There are 10 crystals of space group Cmcm to choose from. We look for one with a longitudinal speed of sound of 3.285 km/s, within 0.200 km/s. The longitudinal speed of sound is calculated with r2SCAN in the unnamed plane-wave code, one candidate at a time.

The table below lists the mean nearest-neighbour distance of each candidate from earlier calculations.

| candidate | mean nearest-neighbour distance (Å) |
|---|---|
| HfSi2 | 2.554 |
| Zr3AlN | 2.395 |
| ZrTiGe | 2.675 |
| Al2SiO5 | 1.774 |
| ThAu | 3.019 |
| Hf3AlN | 2.364 |
| ThRh | 2.863 |
| ZnGe2O5 | 1.856 |
| WO3 | 1.797 |
| Zr2HfAlN | 2.384 |

The choice is guided by earlier results for crystals of space group Cmcm. In those, the mean nearest-neighbour distance and the longitudinal speed of sound mostly move in opposite directions. A larger mean nearest-neighbour distance therefore points to a lower longitudinal speed of sound.

We start with Zr2HfAlN. The result is 6.036 km/s.

We are above the target. Next is ThAu, with a larger mean nearest-neighbour distance of 3.019 Å. Its result is 3.070 km/s.

By a straight line through the last two results, we need a mean nearest-neighbour distance of about 2.973 Å. ThRh has 2.863 Å, the nearest value left. Its result is 3.523 km/s.

Look at the range of mean nearest-neighbour distance that the search points to. It runs from 2.863 Å to 3.019 Å. This range follows from the results so far and from the rule that guided the search. None of the remaining candidates lies in it. Of all crystals tried in the three runs, ThAu came nearest, at 3.070 km/s. So the search ends without finding the wanted crystal.